Here we want to know what pressure brings the effective hole mass of GeSnO4 (P321) to 1.52 mₑ, within a tolerance of 0.03 mₑ. Each step is a calculation with r2SCAN using VASP. In this tutorial, the only settings we can run are 0, 0.5, 1 and 2 GPa.

As a first run, we take 0.5 GPa. This gives 1.44 mₑ.
Too low so far. One run is not enough to tell the direction, so the next calculation is at 2 GPa, giving 1.14 mₑ.
Next, we draw a straight line through the last two points. It meets the target near 0.10 GPa, so we run at 0 GPa, the closest setting, and get 1.57 mₑ.
Since 0 GPa and 0.5 GPa are neighbouring settings and their results lie on opposite sides of 1.52 mₑ, there is nothing in between to try, and neither result is within the tolerance. The best we can report is 0 GPa, with 1.57 mₑ. Linear interpolation between the two gives about 0.19 GPa as the point where the target would be reached.